**Strain along [110] under uniaxial stress as a means of setting the volume per atom of TaNbC2 (P4/mmm)**

Using VASP with r2SCAN, we determine the strain along [110] under uniaxial stress at which the volume per atom of TaNbC2 (P4/mmm) comes to 11.247 Å³, allowing a tolerance of 0.007 Å³. Runs are limited to -0.75, 0, +0.75 and +1.5 %, and no intermediate settings are available.

We begin at 0 %, which gives 11.198 Å³.

Physically, stretching a crystal usually gives it more volume. As the value so far is too low, the next run was made with +0.75 %, which yields 11.246 Å³.

This agrees with the target of 11.247 Å³ within the tolerance, and the search ends after two runs.